Which of these 13 crystals that contain tin has a Young's modulus of 57.30 GPa, to within 4.00 GPa? We work through them one at a time with PET-OMat-S in UPET 0.3.1.

For each candidate, the mean nearest-neighbour distance is known from earlier calculations and is given in the following table.

| candidate | structure | mean nearest-neighbour distance (Å) |
|---|---|---|
| FeSn | CsCl type | 2.7167 |
| NiCuAgSn | F-43m | 2.7087 |
| Hg3Pt3Sn2 | Pm | 2.7568 |
| Si3Sn | R3m | 2.4273 |
| CdSnTeS | P4/mmm | 2.8864 |
| Si2SnC5 | Cm | 1.7403 |
| ZrSn3S8 | R-3m | 2.5991 |
| GeSn3C2 | Pm | 2.2835 |
| Si11Sn | P-4m2 | 2.3931 |
| CdSn3S4 | Pm-3m | 2.8855 |
| InAg6Sn | P4/mmm | 3.0001 |
| SiSn2O4 | spinel | 1.9168 |
| InCuAg4Sn2 | Pm | 2.8200 |

Among crystals that contain tin, a larger mean nearest-neighbour distance mostly goes with a lower Young's modulus, according to earlier results. This tells us where to look first.

First up is Si11Sn, with a result of 131.77 GPa. That is too high, so next we take a crystal with a larger mean nearest-neighbour distance: CdSnTeS, whose mean nearest-neighbour distance is 2.8864 Å. It gives 59.70 GPa. This is close enough to the target of 57.30 GPa, and the search ends with this crystal after two runs.